At what share of As replaced by P does the formation energy of GaAlAs2 (Cm) come to −0.580 eV/atom, give or take 0.003 eV/atom? This search answers the question with r2SCAN calculations run in the unnamed plane-wave code. Runs are available at 0, 33.3, 50, 83.3 and 100 % and at no other settings.

The search opens with a run at 83.3 %, which gives −0.619 eV/atom. That is below the target. To learn which way to go we need a second point, and at 100 % the result is −0.634 eV/atom. The linear estimate from the last two runs is about 40 %. The nearest setting we can use is 33.3 %, and it gives −0.572 eV/atom. Since the results at 33.3 % and 83.3 % bracket the target, we try 50 %, which lies between the two, and get −0.586 eV/atom. No setting reaches the target of −0.580 eV/atom. It lies between the results for the neighbouring settings 33.3 % and 50 %, but neither is within the tolerance. The closest is 50 %, with −0.586 eV/atom. A straight line between the two results would reach the target at about 43 %.

For reference, the runs are listed below in the order in which they were made.

| share replaced (%) | formation energy (eV/atom) |
|---|---|
| 83.3 | −0.619 |
| 100 | −0.634 |
| 33.3 | −0.572 |
| 50 | −0.586 |